For LuH2 (fluorite), we search for the biaxial strain in the (111) plane that gives an in-plane stress of 2.111 GPa within 0.200 GPa, calculating each setting with PBE in CP2K. Keep in mind that calculations are available only at -1, -0.5, +0.5 and +1 %, so the answer has to be one of these settings.

At +0.5 %, the first calculation yields 1.101 GPa. So far the result is too low. Recall that more stretching needs more tensile stress. Following that, we try +1 % next and obtain 2.166 GPa. This meets the target of 2.111 GPa within the tolerance, so no further runs are needed.